The question is which of 9 crystals of three elements reaches a formation energy of -0.577 eV/atom, within 0.090 eV/atom. We answer it by calculating one candidate after the other with LDA in VASP. The mean nearest-neighbour distance of each candidate is known from earlier calculations and is listed below.

| candidate | mean nearest-neighbour distance (Å) |
|---|---|
| TaSiSb (P4/nmm) | 2.674 |
| HfTiO4 (P2_1/c) | 1.955 |
| YAl5N6 (P4/mmm) | 1.963 |
| LuPtBi (half-Heusler) | 2.828 |
| Au2PdPt (P-6m2) | 2.770 |
| Zn2SiO4 (I-42m) | 1.723 |
| InAu2As (Pmn2_1) | 2.666 |
| AlNi2Ru (Heusler) | 2.478 |
| MoSeS (P-6m2) | 2.445 |

For crystals of three elements, earlier results suggest that mean nearest-neighbour distance and formation energy mostly rise together. A candidate with a larger mean nearest-neighbour distance is therefore likely to have a higher formation energy, and we choose accordingly.

First we calculate AlNi2Ru and find -0.150 eV/atom. Too high, then, and so the next candidate should have a smaller mean nearest-neighbour distance. We take YAl5N6 (1.963 Å) and find -1.469 eV/atom. We fall short of the target, so the next candidate is MoSeS, with a larger mean nearest-neighbour distance of 2.445 Å. Its result is -0.899 eV/atom. The search stops here without finding the crystal. The rule we followed, together with what we have computed, points to a mean nearest-neighbour distance between 2.445 Å and 2.478 Å, but no candidate left to try has a value there. Of the crystals examined, MoSeS came nearest, with -0.899 eV/atom.